Task: find, among 14 crystals that contain tin, a crystal whose Young's modulus is 132 GPa (tolerance 4 GPa). Method: SevenNet-l3i5, program: SevenNet, one candidate per run. From earlier calculations, the mean nearest-neighbour distance of every candidate is known. The values are:

| candidate | structure | mean nearest-neighbour distance (Å) |
|---|---|---|
| GeSnPbC | P3m1 | 2.4028 |
| CoRu5Sn6 | C2/m | 2.6695 |
| Ge3Sn3N8 | P-6 | 1.9147 |
| GaRu6Sn | P-6m2 | 2.7252 |
| MnCoSn2O6 | R3 | 2.0738 |
| Sc2CdSnO6 | P-6m2 | 2.0663 |
| SnS2 | Fd-3m | 2.6007 |
| Ni3Pd3Sn2 | Pmm2 | 2.7004 |
| Si6GeSn5 | P31m | 2.5562 |
| Cd2SiSnP4 | I-4 | 2.3790 |
| TiMn2SnO6 | R3 | 2.0169 |
| SiSn5C6 | P31m | 2.0648 |
| Co2NiSn2S2 | C2/m | 2.3163 |
| In2CuSn2 | C2/c | 2.7853 |

In earlier results for crystals that contain tin, the mean nearest-neighbour distance and the Young's modulus mostly move in opposite directions: a larger mean nearest-neighbour distance, a lower Young's modulus. This trend guides the search among the candidates.

For GaRu6Sn, the first candidate, the calculated Young's modulus is 46 GPa.

Since the value is below the target, we move to a smaller mean nearest-neighbour distance and take MnCoSn2O6, whose mean nearest-neighbour distance is 2.0738 Å. The result is 127 GPa.

From the last two results, a straight line places the target near a mean nearest-neighbour distance of 2.0336 Å. Nearest among those left: TiMn2SnO6 (2.0169 Å). Result: 131 GPa.

The tolerance is met, and the search ends with this crystal.